We look for the biaxial strain in the (0001) plane at which SiC (P6_3mc) has an effective hole mass of 0.732 mₑ, within 0.004 mₑ. The runs use PBE in ABINIT 10.8.3. Admissible settings: -2.4, -1.6, -0.8 and 0 %. No intermediate values can be computed.

Starting at 0 % gives 0.614 mₑ. The first run used a setting at one end of the range, and its value was too low. Only settings on one side remain, so the next run uses -0.8 %. It gives 0.713 mₑ. The step was in the right direction but too small. At -1.6 %, further along, the value is 0.720 mₑ. From the last two runs, a straight line puts the target near -2.97 %. Taking the closest setting, -2.4 %, gives 0.729 mₑ. The deviation from the target 0.732 mₑ is within the tolerance. The search ends here.